Search for the biaxial strain in the plane normal to [001] that gives BN (wurtzite) the wanted pressure

At which biaxial strain in the plane normal to [001] does the pressure of BN (wurtzite) reach 20.0 GPa, within 1.0 GPa? This was determined with LDA calculations in the unnamed code. Only the settings -3, -2.4, -1.8, -1.2 and −0.6 % were accessible in the calculations.

At −3 %, the initial value is 25.8 GPa.

It is known that stretching a crystal lowers the pressure in it. With the current value too high, −1.8 % is chosen next and yields 14.7 GPa.

A straight line through the last two runs reaches the target at about −2.37 %. The nearest available setting is −2.4 %, which gives 20.1 GPa.

That is close enough to 20.0 GPa, and the search concludes after three runs.